## Looking for the right formation energy among crystals that contain strontium

In this exercise, we search 11 crystals that contain strontium for one with a formation energy of −1.15 eV/atom, to within 0.09 eV/atom. Each candidate is calculated separately with PBE in SIESTA 5.4.2. For each candidate, the volume per atom is known from earlier calculations, as shown in the table.

| candidate | structure | volume per atom (Å³) |
|---|---|---|
| Sr2CaTa3O9 | Cmmm | 13.27 |
| SrZrSnPbO6 | P4/mmm | 14.42 |
| SrCaTiNbO6 | Pmmm | 12.63 |
| BaSrZr2O6 | Fm-3m | 14.88 |
| SrPtSb | P-6m2 | 27.46 |
| Sr6BiSbN2 | Fm-3m | 28.61 |
| Sr2ZrHfO6 | Pmm2 | 14.41 |
| BaSrHf2O6 | Amm2 | 14.42 |
| BaSrRuO4 | I4mm | 14.82 |
| Sr2MgReS6 | Fm-3m | 22.37 |
| SrTi2PbO6 | P4mm | 12.53 |

Earlier results tell us something useful here: among crystals that contain strontium, the formation energy is mostly higher when the volume per atom is larger. The choice of candidates follows this trend.

For SrZrSnPbO6, our first candidate, the calculation gives −2.41 eV/atom.

The result is below the target. We therefore pick a crystal with a larger volume per atom, Sr2MgReS6 (22.37 Å³), and get −1.17 eV/atom.

This lies within the tolerance of the target, so we have found our crystal.